Calculations with PET-OMAD-S in UPET determine the transverse speed of sound of 12 crystals of space group P-3m1, one at a time, until one comes to 2.12 km/s, within 0.10 km/s.

The table lists the mean nearest-neighbour distance of each candidate from earlier calculations.

```
candidate   mean nearest-neighbour distance (Å)
CaMg2N2                                  2.2107
VMoC2                                    2.1177
LiCu2AgTe2                               2.6460
Hf2TaC3                                  2.2597
MgPb2S3                                  2.7865
Ti3Mo3P4C2                               2.3394
Al3AsP2                                  2.5231
ScInN2                                   2.2713
Y3InAg2                                  3.0948
Ti3RuOs2                                 2.6436
Y3Zn2Tl                                  3.0394
GaIn2N3                                  2.2349
```

Earlier data on crystals of space group P-3m1 show that the transverse speed of sound is mostly lower where the mean nearest-neighbour distance is larger. This holds for crystals of space group P-3m1 and directs the search.

First, Hf2TaC3 is calculated: 3.58 km/s. The result exceeds the target. Ti3RuOs2, whose mean nearest-neighbour distance is larger at 2.6436 Å, follows and gives 3.07 km/s. The target lies below this value, so MgPb2S3, at a larger mean nearest-neighbour distance of 2.7865 Å, is calculated next: 2.42 km/s. With the value too high, the next candidate is Y3Zn2Tl, with a larger mean nearest-neighbour distance (3.0394 Å). It yields 1.99 km/s. The results so far and the rule guiding the search place the wanted crystal at a mean nearest-neighbour distance between 2.7865 Å and 3.0394 Å. No untried candidate falls in this range. The closest result was that of Y3Zn2Tl, at 1.99 km/s.